**On locating a prescribed net spin moment per atom among crystals of three elements**

Among 16 crystals of three elements, a crystal is sought whose net spin moment per atom is 0.67 μB, to within 0.06 μB. For this purpose the net spin moment per atom is calculated candidate by candidate with PBE using Quantum ESPRESSO. The structures used here had previously been relaxed with PBEsol.

From earlier calculations, the density of states near the Fermi level is known for each of the candidates. The table below gives these values.

| candidate | structure | DOS within 0.2 eV of the Fermi level (states/eV per atom) |
|---|---|---|
| CaMnBi2 | P4/nmm | 0.32 |
| HfCrN2 | P4/mmm | 0.33 |
| MgVAs | Fmm2 | 0.96 |
| CoNiCu | P3m1 | 1.04 |
| Ti2NbO6 | C222 | 0.47 |
| Co3Cu3Sn2 | Pmm2 | 0.92 |
| Fe2NiPt | P2/m | 0.83 |
| SrRuO3 | cubic perovskite | 0.50 |
| Co3Ni3Ru2 | P-4m2 | 1.51 |
| Co2Cu2Ru | I4/mmm | 0.98 |
| Al3CoPt4 | P3m1 | 0.62 |
| CrAgO2 | R-3m | 0.59 |
| LaFeO3 | cubic perovskite | 0.47 |
| CoNiPt2 | I-4m2 | 1.14 |
| FeNi6Pt | Pmm2 | 1.24 |
| FeCoPt | Imm2 | 1.07 |

For crystals of three elements, a higher density of states near the Fermi level has mostly been found to go with a larger net spin moment per atom in earlier results, and the choice of the next candidate is guided accordingly.

The search begins with CoNiPt2, and its net spin moment per atom is found to be 0.82 μB. Since the value exceeds the target, a candidate with a lower density of states near the Fermi level is chosen, namely CoNiCu (1.04 states/eV per atom). The calculation yields 0.74 μB. A straight line through the last two points meets the target at a density of states near the Fermi level of about 0.95 states/eV per atom. The candidate nearest to this among those left is MgVAs (0.96 states/eV per atom), which gives 0.29 μB. Since the value falls short of the target, a candidate with a higher density of states near the Fermi level is chosen, namely Co2Cu2Ru (0.98 states/eV per atom). The calculation yields 0.65 μB. The result lies within the tolerance of the target, so this is the crystal that was looked for, and the search is concluded after four runs.